## Finding the biaxial strain in the (110) plane that gives Co2NiSi6 (I4/mmm) a target volume per atom

Aim: find the biaxial strain in the (110) plane at which Co2NiSi6 (I4/mmm) has a volume per atom of 13.10 Å³, within 0.01 Å³, using PBE in VASP. Calculations can be done at -0.8, 0, +0.8 and +1.6 % and at no other settings.

First run at +0.8 %: 13.01 Å³. The current result is too low. This points to +1.6 %, because stretching a crystal usually gives it more volume, and the run at +1.6 % gives 13.10 Å³. With this result inside the tolerance, the search is complete.